The task is to find, among 14 crystals that contain indium, a crystal with a minimum direct gap of 0.618 eV. The tolerance is 0.100 eV. The calculations use LDA in GPAW, one candidate at a time.

The table below gives the volume per atom for each candidate. These values come from earlier calculations.

<table>
<tr><th>candidate</th><th>structure</th><th>volume per atom (Å³)</th></tr>
<tr><td>ScInN2</td><td>P4/mmm</td><td>11.5</td></tr>
<tr><td>YAl2InN4</td><td>I-4</td><td>12.8</td></tr>
<tr><td>ScAlInN3</td><td>I4mm</td><td>10.6</td></tr>
<tr><td>InP</td><td>wurtzite</td><td>24.6</td></tr>
<tr><td>Al3InP4</td><td>Pm</td><td>21.1</td></tr>
<tr><td>AlInO3</td><td>R32</td><td>10.3</td></tr>
<tr><td>ScInN2</td><td>P4/nmm</td><td>11.5</td></tr>
<tr><td>AlInO3</td><td>P6_3/mmc</td><td>10.6</td></tr>
<tr><td>Ga2In2Se3S</td><td>P3m1</td><td>24.9</td></tr>
<tr><td>Al2InAs2P</td><td>P3m1</td><td>23.1</td></tr>
<tr><td>AlIn3Sb4</td><td>I-42m</td><td>31.9</td></tr>
<tr><td>In2HgTe4</td><td>I-4</td><td>32.9</td></tr>
<tr><td>Ga3InSeS3</td><td>P3m1</td><td>22.5</td></tr>
<tr><td>CsInO2</td><td>P6_3/mmc</td><td>16.1</td></tr>
</table>

Among crystals that contain indium, a larger volume per atom mostly goes with a smaller minimum direct gap. Earlier results show this. We use it to choose the next candidate.

The search begins with In2HgTe4, which gives 0.468 eV.

The result is too low. The search moves to a smaller volume per atom. The next candidate is AlIn3Sb4, at 31.9 Å³. It yields 0.175 eV.

The result for AlIn3Sb4 is further from the target than before. This runs against the rule of thumb. Other factors besides the volume per atom play a part. The search continues. Since the result is too low, the next candidate has a smaller volume per atom. It is Ga2In2Se3S, whose volume per atom is 24.9 Å³. The calculation gives 0.551 eV.

This crystal meets the target within the tolerance. No further candidates are needed.